Screening sheets that contain tellurium for a chosen work function

I looked among 8 sheets that contain tellurium for a work function of 5.074 eV, within 0.040 eV. The work function was calculated for one candidate after another, with r2SCAN+rVV10 in the unnamed plane-wave code. Earlier calculations give the mean nearest-neighbour distance of all candidates, as listed below.

\begin{tabular}{lrr}
\hline
candidate & form & mean nearest-neighbour distance (Å) \\
\hline
Si2Te & 3 layers & 2.417 \\
Ti2Te2C & 2 layers & 2.377 \\
Zr2TiTe6 & 2 layers & 2.836 \\
ReWTeS3 & 2 layers & 2.434 \\
CrTe2 & single layer & 2.706 \\
ZrTiSnTe6 & single layer & 2.837 \\
MnGeTe3 & single layer & 2.595 \\
Ge2Te3 & 2 layers & 2.612 \\
\hline
\end{tabular}

Among sheets that contain tellurium, earlier results show that those with a larger mean nearest-neighbour distance mostly have a larger work function. I used this to guide the choice.

A first run for ZrTiSnTe6 gives 5.248 eV. Since the result is too high, the next candidate has a smaller mean nearest-neighbour distance. I chose CrTe2 (2.706 Å), which gives 5.572 eV. The rule of thumb failed for CrTe2, whose result moved away from the target. The mean nearest-neighbour distance is not the only factor, so I went on with the search. Since the result is too high, the next candidate has a smaller mean nearest-neighbour distance. I chose MnGeTe3 (2.595 Å), which gives 5.110 eV. This crystal meets the target of 5.074 eV, and I ended the search here.